**Looking through crystals that contain rubidium for the right band gap**

The task here is to pick out, from 12 crystals that contain rubidium, one with a band gap of 2.035 eV to within 0.200 eV. The band gap is calculated one crystal after another, using LDA in GPAW. All structures come from an earlier relaxation with PBE. Known mean atomic mass for all candidates:

| candidate | structure | mean atomic mass (u) |
|---|---|---|
| RbSb2S4 | P-1 | 65.32 |
| RbLaMgMoO6 | F-43m | 44.06 |
| Rb6AsP | P-6m2 | 77.34 |
| RbLi3O2 | P-3m1 | 23.05 |
| Rb5AgSe3 | P-62m | 85.79 |
| Rb2TiCl6 | Fm-3m | 47.94 |
| Rb6Br4O | R-3c | 77.13 |
| RbAlF4 | P4/mbm | 31.41 |
| Rb3Bi | P6_3/mmc | 116.35 |
| Cs3Rb2Cl5 | P4/mmm | 74.69 |
| CsRbSn2Br6 | P4/mmm | 93.52 |
| RbLaAl2Ge2 | Pmm2 | 70.60 |

For crystals that contain rubidium, previous results show the band gap is mostly smaller where the mean atomic mass is higher. We use this to pick the next candidate. Starting with Rb5AgSe3, the calculated band gap is 0.655 eV. That's too low, so next is a crystal with a lower mean atomic mass: RbSb2S4, at 65.32 u. It gives 1.196 eV. A straight line through the last two results puts the target at a mean atomic mass of about 33.57 u. Among the remaining candidates, RbAlF4 comes nearest, at 31.41 u. It gives 6.360 eV. Too high. Going to a higher mean atomic mass, I picked Rb2TiCl6 (47.94 u), which gives 2.056 eV. That is the one. Finished after four runs.